## Finding a crystal with a set work function among films that contain silicon

Among 12 films that contain silicon, the aim was a work function of 3.28 eV to within 0.06 eV. Each candidate was calculated in turn with r2SCAN in the unnamed plane-wave code.

From earlier calculations, the candidates had the following values of mean nearest-neighbour distance:

| candidate | crystal structure | film | mean nearest-neighbour distance (Å) |
|---|---|---|---|
| BaSrSi4(110) | C222_1 | 6.7 Å | 2.6322 |
| CoNi2PtSi2Ge2(001) | – | 9 Å, Pt at the surface | 2.3546 |
| AlFe4Si2(001) | – | 10 Å, Si at the surface | 2.4328 |
| Si3C(11-20) | R3m | 8.2 Å | 1.9886 |
| NiSi(001) | P2_13 | 13.4 Å | 2.3105 |
| TiRu2Si(110) | Heusler | 6.3 Å | 2.5237 |
| Ti4PtSi2Ge(010) | – | 7 Å, Pt at the surface | 2.5520 |
| YIr2Si2(100) | I4/mmm | 10.0 Å | 2.4920 |
| WMoSi4(100) | Cmmm | 4.6 Å | 2.5114 |
| TaSi2(11-20) | P6_222 | 8.7 Å | 2.5325 |
| NbWSi2C4(11-20) | P3m1 | 7.8 Å | 1.9016 |
| LiCo2CuSi4(010) | – | 11 Å, Li at the surface | 2.3115 |

We relied on a trend seen earlier for films that contain silicon, where those with a larger mean nearest-neighbour distance mostly had a smaller work function.

The search began with NbWSi2C4(11-20), at 4.18 eV. The result was above the target, so NiSi(001) came next, at a larger mean nearest-neighbour distance of 2.3105 Å. It gave 4.74 eV. For NiSi(001), the value went the wrong way, which showed that the mean nearest-neighbour distance was not the only factor. We carried on. Since the result was too high, we chose Ti4PtSi2Ge(010), with a larger mean nearest-neighbour distance of 2.5520 Å. It gave 4.05 eV. Since the result was too high, we chose BaSrSi4(110), with a larger mean nearest-neighbour distance of 2.6322 Å. It gave 3.32 eV. That matched the target of 3.28 eV, so the search stopped after four runs.